**Among crystals that contain boron, one crystal with the wanted Young's modulus**

Calculations with MACE-MPA-0 in MACE are made for one candidate after another, to find which of 10 crystals that contain boron has a Young's modulus of 191.59 GPa within 20.00 GPa. From earlier calculations, the candidates have the following values of volume per atom.

<table>
<tr><th>candidate</th><th>volume per atom (Å³)</th></tr>
<tr><td>BaScAlB2O7 (R3)</td><td>16.6</td></tr>
<tr><td>Al2InBSb2AsP (Pmm2)</td><td>24.2</td></tr>
<tr><td>ScBSb2 (Cm)</td><td>21.8</td></tr>
<tr><td>In5BN6 (R3)</td><td>13.7</td></tr>
<tr><td>MnMoB2 (I-4m2)</td><td>9.3</td></tr>
<tr><td>Co2NiB (Pnma)</td><td>9.4</td></tr>
<tr><td>B6PN5 (Cm)</td><td>6.9</td></tr>
<tr><td>Ti2InB (P6_3/mmc)</td><td>16.0</td></tr>
<tr><td>Ga2B3P5 (Imm2)</td><td>14.6</td></tr>
<tr><td>ScB3O6 (C2)</td><td>11.9</td></tr>
</table>

The choice is guided by earlier results for crystals that contain boron: in these, a larger volume per atom mostly accompanies a lower Young's modulus.

For the first candidate, ScB3O6, the Young's modulus is found to be 65.39 GPa. The result falls short of the target, so the search turns to a smaller volume per atom. With B6PN5, whose volume per atom is 6.9 Å³, the value is 460.02 GPa. Drawing a straight line through the two latest results gives a volume per atom of about 10.3 Å³. Co2NiB, with 9.4 Å³, is closest among those left and yields 246.13 GPa. The search ends here without a match. On the results so far and the rule guiding the search, the sought crystal should have a volume per atom between 9.4 Å³ and 11.9 Å³, but none of the untried candidates falls in that range. The nearest result was that of Co2NiB, at 246.13 GPa.